**The pressure that gives BaTiO3 (R3m) a chosen density**

The target is a density of 5.852 g/cm³ for BaTiO3 (R3m), with a tolerance of 0.030 g/cm³. The setting varied is the pressure. Each run uses PW91 in SIESTA 5.4.2. Runs were possible only at the settings 0, 2.5, 5 and 7.5 GPa.

The first run, at 0 GPa, gives 5.792 g/cm³. The result so far is too low. It is known that pressure raises the density. The next run therefore uses 5 GPa. It gives 6.040 g/cm³.

The target lies between the results at 0 GPa and 5 GPa. The next run is at 2.5 GPa, between them. It gives 5.927 g/cm³. The settings 0 GPa and 2.5 GPa are neighbours, and their results bracket the target of 5.852 g/cm³. Both results miss the tolerance. The closest result, 5.792 g/cm³, comes from 0 GPa. Interpolating linearly between the two gives an estimate of about 1.1 GPa.

For reference, every run from this screening is given below. The rows follow the order of execution.

```
pressure (GPa),density (g/cm³)
0,5.792
5,6.040
2.5,5.927
```